Calculations with PBEsol in ABINIT, one candidate at a time, are used to find which of 10 crystals that contain potassium has a shear modulus of 12.0 GPa, allowing 1.0 GPa.

Earlier calculations already provide the mean nearest-neighbour distance of each candidate, listed in the table below.

```
candidate                 mean nearest-neighbour distance (Å)
K2AuSb (Cmcm)                                            3.09
KSnF3 (cubic perovskite)                                 2.52
KH (rock salt)                                           2.80
RbKIBr (P4/mmm)                                          3.46
KSnP (P6_3mc)                                            2.81
KMgF3 (cubic perovskite)                                 2.16
KNbO3 (R3m)                                              2.07
K2AuP (Cmcm)                                             2.83
KAsS2 (R-3m)                                             2.72
KTaO3 (cubic perovskite)                                 2.16
```

Past results for crystals that contain potassium suggest that a larger mean nearest-neighbour distance mostly comes with a lower shear modulus. The search leans on that tendency when picking candidates. The first candidate is K2AuSb, and its shear modulus comes out at 8.8 GPa. That is too low, so the next candidate should have a smaller mean nearest-neighbour distance: K2AuP, with 2.83 Å. It gives 11.6 GPa. That is within the tolerance, so this crystal is the one the search was looking for, found after two runs.